Among 11 crystals that contain lead, one with a maximum zone-centre phonon frequency without LO shift of 788 cm⁻¹ (tolerance 30 cm⁻¹) is sought. Candidates are calculated one after the other with PET-OMat-S in UPET 0.3.1.

The following table lists the candidates together with their known mean atomic mass.

```
candidate                  mean atomic mass (u)
Mn2NiAuPb2 (R3m)                         129.99
SnPb4Se2S3 (I4mm)                        120.16
MgTi2PbO6 (Pmm2)                          42.32
Sr4Pb3 (I-43d)                           138.87
SiGePbC (R3m)                             79.98
Sn6Pb2Te2Se5S (Pm)                       113.05
Mn6GePb (P4/mmm)                          76.18
Si3Ge2PbC2 (Amm2)                         57.59
CdPb2Te3 (P-3m1)                         151.60
HgPb4Se5 (I4/mmm)                        142.42
PbTiO3 (cubic perovskite)                 60.61
```

The choice of candidates is guided by earlier results for crystals that contain lead, in which a higher mean atomic mass mostly came with a lower maximum zone-centre phonon frequency without LO shift.

A first calculation, for Sn6Pb2Te2Se5S, yields 233 cm⁻¹. Since the value is too low, the next candidate is MgTi2PbO6, with a lower mean atomic mass of 42.32 u. Its result is 796 cm⁻¹. This is the crystal that was looked for, so the search ends here.